Choice of a crystal among crystals that contain gallium by minimum direct gap

The task is to find, among 10 crystals that contain gallium, one with a minimum direct gap of 0.5 eV within 0.1 eV. Candidates are calculated one by one with HSE06+D3(BJ)-ATM in the unnamed plane-wave code. Structural relaxation preceded these calculations and used PBEsol. Known values of the mean atomic mass for all candidates:

| candidate | mean atomic mass (u) |
|---|---|
| Ga2InP3 (I-4m2) | 57.9 |
| Ga2InN3 (I-4m2) | 49.4 |
| Ga2InAs3 (I-4m2) | 79.8 |
| Y3Sc4GaN8 (Pmmm) | 39.3 |
| Al3Ga2InN6 (Cm) | 34.9 |
| Ga2InSb3 (I-4m2) | 103.3 |
| Sc2GaInO6 (R3) | 37.0 |
| Sc4GaInN6 (Pm) | 37.4 |
| YAl3Ga2N6 (Cm) | 32.8 |
| Y2Sc5GaN8 (P4/mmm) | 36.5 |

Earlier results for crystals that contain gallium show that those with a higher mean atomic mass mostly have a smaller minimum direct gap. This guides the choice among the candidates.

1. The search starts with Sc2GaInO6, which gives 5.6 eV.
2. This is too high, so the next candidate has a higher mean atomic mass: Ga2InSb3, at 103.3 u. It gives 0.5 eV.

This crystal meets the target of 0.5 eV within the tolerance and is the one that was looked for.